The task is to find the pressure at which V3Si (Pm-3n) has a volume per atom of 12.62 Å³, to within 0.05 Å³. Each run uses r2SCAN in GPAW. Runs can only be done at 0, 4, 8 and 12 GPa. Nothing in between is available.

We start at 0 GPa and obtain 12.96 Å³.

So far the result is too high. It is known that pressure lowers the volume per atom. This points to 4 GPa as the next setting, and it gives 12.71 Å³.

The value moved toward the target without reaching it. Going further, to 8 GPa, gives 12.48 Å³.

The search ends without a setting inside the tolerance. 12.62 Å³ falls between the results for 4 GPa and 8 GPa. Closest: 4 GPa, with 12.71 Å³. Interpolating linearly between the two gives roughly 5.6 GPa.